This page records a search among 10 crystals that contain germanium for a band gap of 3.929 eV, with a tolerance of 0.100 eV. Each candidate is calculated in turn with PBEsol in GPAW. Before these calculations, all structures had been relaxed using PBE.

For every candidate, the mean atomic mass is known in advance and is listed below.

| candidate | structure | mean atomic mass (u) |
|---|---|---|
| HfTiGe2O6 | P4/mmm | 47 |
| Si6GeSn | Cm | 45 |
| LaMnFeGe2 | I-4m2 | 79 |
| GeBi2Te2Se2 | I-4m2 | 129 |
| HfTi3Si3Ge | Pm | 60 |
| GeSnO4 | F-43m | 43 |
| Si3Ge2SnC2 | Pm | 47 |
| Zr2SiGeO8 | I-4 | 34 |
| SiGe | zinc blende | 50 |
| SiGeSnO6 | P2 | 35 |

For crystals that contain germanium, previous results suggest that the band gap is usually smaller when the mean atomic mass is higher. This steers the search.

For HfTiGe2O6, the first candidate, the calculated band gap is 1.471 eV. Since the value is too low, a crystal with a lower mean atomic mass comes next. That is Zr2SiGeO8, at 34 u, and it yields 3.908 eV. That makes this the crystal we were after, and the search is complete.